### Crystals that contain tellurium: search for a crystal with the required band gap

Calculations with r2SCAN in the unnamed plane-wave code were run one candidate at a time to find which of 15 crystals that contain tellurium gives a band gap of 0.9 eV within 0.1 eV. Values of mean nearest-neighbour distance for all candidates, taken from previous calculations, were as follows.

| candidate | structure | mean nearest-neighbour distance (Å) |
|---|---|---|
| MgTe | wurtzite | 2.80 |
| GaAuTeSe | P4/mmm | 2.80 |
| Zn4Te3S | P-43m | 2.49 |
| ThAsTe | P4/nmm | 3.12 |
| Ge3Pb3Te5S | Pmmm | 3.06 |
| Li3TlTe3 | Pm-3m | 3.00 |
| Li2CdSiTe4 | I-4 | 2.63 |
| Al2CuAsTe2 | I-4m2 | 2.52 |
| Cd2Pb2Te3Se | Pmmm | 3.06 |
| SnSb2Te2S2 | R-3m | 2.91 |
| Zn2TeS | P-4m2 | 2.45 |
| Zn4Te2SeS | P3m1 | 2.47 |
| Ge4TeS3 | R-3m | 2.75 |
| In2HgTe4 | I-42m | 2.83 |
| Be3HgTe2S2 | R3m | 2.32 |

The choice was guided by earlier results for crystals that contain tellurium, among which a larger mean nearest-neighbour distance mostly went with a smaller band gap.

The first candidate was MgTe, with a band gap of 3.2 eV. With the result too high, the search moved to a larger mean nearest-neighbour distance: ThAsTe (3.12 Å), which gave 0.0 eV. The last two results, joined by a straight line, indicated a mean nearest-neighbour distance of roughly 3.03 Å. The next candidate was Li3TlTe3 (3.00 Å), giving 0.0 eV. The value was below the target. In2HgTe4 followed, with a smaller mean nearest-neighbour distance of 2.83 Å, and yielded 0.9 eV. This crystal satisfied the criterion, and the search was closed.